**Searching crystals of space group I4_1/amd for a wanted density**

To find which of 13 crystals of space group I4_1/amd has a density of 3.029 g/cm³, within 0.200 g/cm³, we run PW91 calculations in SIESTA on one candidate at a time.

The mean atomic mass of every candidate is already known:

```
candidate  mean atomic mass (u)
BaAg2O2                    77.0
YVO4                       34.0
TiO2                       26.6
YPO4                       30.6
BaNa4N2                    36.8
Si                         28.1
SnSiO4                     35.1
Al                         27.0
LiBiO2                     62.0
LiLuO2                     53.5
HfSiO4                     45.1
SiO2                       20.0
TaBiO4                     75.7
```

Earlier results for crystals of space group I4_1/amd show that those with a higher mean atomic mass mostly have a higher density. We use this to guide the choice.

We start with TaBiO4. Its density comes out as 7.746 g/cm³. To come down, we choose Si, whose mean atomic mass is lower, at 28.1 u. Its result is 2.976 g/cm³. That matches 3.029 g/cm³ closely enough, and we have found our crystal.